Among 12 crystals that contain niobium, we want the one whose electronic permittivity lies within 0.10 of 5.34. We calculate the electronic permittivity for one candidate at a time with PBEsol, using the unnamed plane-wave code. From earlier calculations, the band gap of each candidate is already known:

| candidate | band gap (eV) |
|---|---|
| NbBiO4 (P2/c) | 2.23 |
| NbCu3S4 (P-43m) | 1.64 |
| NbSbO4 (P2_1/c) | 2.09 |
| NbInO4 (P2/c) | 3.23 |
| NbAlO4 (Pbcn) | 2.75 |
| Y2TaNbO8 (C2) | 3.65 |
| Mg2Nb2O7 (C2/m) | 3.40 |
| Rb2KTaNb2O9 (P3m1) | 2.24 |
| Sr2NbInO6 (Fm-3m) | 3.73 |
| Na2TaNbO6 (R-3) | 2.33 |
| NaNbO3 (C2/c) | 3.74 |
| BaNb6O16 (Amm2) | 1.72 |

For crystals that contain niobium, previous results indicate that the electronic permittivity mostly falls as the band gap rises: a larger band gap tends to mean a lower electronic permittivity. The choice of candidate follows this trend.

First up is BaNb6O16, with a calculated electronic permittivity of 6.53.

To bring the value down toward the target, we try a larger band gap. NbAlO4, at 2.75 eV, gives 5.52.

Too high. We move to a crystal with a larger band gap, namely NbInO4 (3.23 eV), which gives 5.35.

This crystal meets the target of 5.34 within the tolerance, so it is the one we were looking for, found after three runs.